Among 12 crystals of space group R-3m that contain nitrogen, one with a density of 7.57 g/cm³ within 0.09 g/cm³ is sought. Candidates are calculated one after another using MACE-MPA-0+D3(BJ) in MACE 0.3.16.

The candidates and their previously known mean atomic mass are as follows.

| candidate | mean atomic mass (u) |
|---|---|
| Sc4AlN5 | 28 |
| ScGaN2 | 36 |
| Zr5SiN8 | 43 |
| Sc3In2N5 | 43 |
| GaAl3N4 | 26 |
| ScAlN2 | 25 |
| ScInN2 | 47 |
| ScAl2CNO | 23 |
| SiGe5N8 | 36 |
| Y2Sc2AlN5 | 36 |
| Ga4InN5 | 46 |
| Sc3GaN4 | 33 |

Earlier results for crystals of space group R-3m that contain nitrogen show that those with a higher mean atomic mass mostly have a higher density. This trend guides the choice of candidates.

1. Calculated first, Sc4AlN5 has a density of 4.33 g/cm³.
2. Since the result is too low, Ga4InN5 is chosen next for its higher mean atomic mass (46 u). Its calculation yields 7.63 g/cm³.

After two runs, the search ends with Ga4InN5, whose value of 7.63 g/cm³ meets the target.